# Tuning the volume per atom of FeCoNiPd (P2/m) by biaxial strain in the (001) plane

The aim is to find the biaxial strain in the (001) plane at which the volume per atom of FeCoNiPd (P2/m) reaches 12.057 Å³, within 0.010 Å³. This is determined by calculations with WC in SIESTA. Runs are restricted to the settings -0.5, 0, +0.5 and +1 %.

The initial run is made at 0 % and gives 11.889 Å³.
At this stage the result was too low. It is known that stretching a crystal usually gives it more volume. Accordingly, the search moved to +0.5 %, where the calculated value was 11.972 Å³.
A linear estimate from the last two runs places the target near +1.01 %. The closest available setting is +1 %, which gives 12.053 Å³.
This result lies within the tolerance, and the search ended.